Selecting among films with (111) faces by work function

Using PBEsol in VASP, we calculate the work function of 11 films with (111) faces one by one until a value of 5.1 eV, within 0.1 eV, is found. Values of mean nearest-neighbour distance for all candidates, known from earlier calculations, are collected in the table below.

| candidate | crystal structure | film | mean nearest-neighbour distance (Å) |
|---|---|---|---|
| TiNi3(111) | Cu3Au type | 6.2 Å | 2.4742 |
| Fe3Ni(111) | Cu3Au type | 8.0 Å | 2.4521 |
| Ca3Cd15Bi2(111) | – | 13 Å, Bi at the surface | 3.0769 |
| In2Pt(111) | antifluorite | 14.7 Å | 2.7515 |
| MnPt3(111) | Cu3Au type | 8.9 Å | 2.6962 |
| La3Mg(111) | – | 12 Å, La at the surface | 3.4308 |
| FeCo3(111) | Cu3Au type | 6.0 Å | 2.4363 |
| Cu2Rh3(111) | – | 11 Å, Cu at the surface | 2.5984 |
| LiGa3(111) | Cu3Au type | 4.6 Å | 2.7677 |
| La3Y3Mg2(111) | – | 12 Å, Y at the surface | 3.3664 |
| YSn3(111) | Cu3Au type | 8.0 Å | 3.1753 |

Among films with (111) faces, a larger mean nearest-neighbour distance mostly goes with a smaller work function, according to earlier results. The search uses this trend.

The first candidate is Cu2Rh3(111), with a calculated work function of 4.8 eV.

Since the result falls short of the target, the next candidate has a smaller mean nearest-neighbour distance. This is Fe3Ni(111) (2.4521 Å), which gives 5.1 eV.

The search is thus complete after two runs, with this crystal as the result.